At which biaxial strain in the (10-10) plane does the maximum zone-centre phonon frequency without LO shift of AlGa5N6 (P3m1) reach 812.5 cm⁻¹, within 2.0 cm⁻¹? This was determined by r2SCAN calculations in the unnamed code. The available settings are limited to -3.6, -2.4, -1.2 and 0 %.

The search begins at 0 %, where the result is 796.1 cm⁻¹.

The value from the first run, taken at an end of the range, was too low. Since the search cannot go further in that direction, it proceeds to -1.2 %, where the value is 813.6 cm⁻¹. The tolerance is satisfied with this run, which concludes the search after two runs.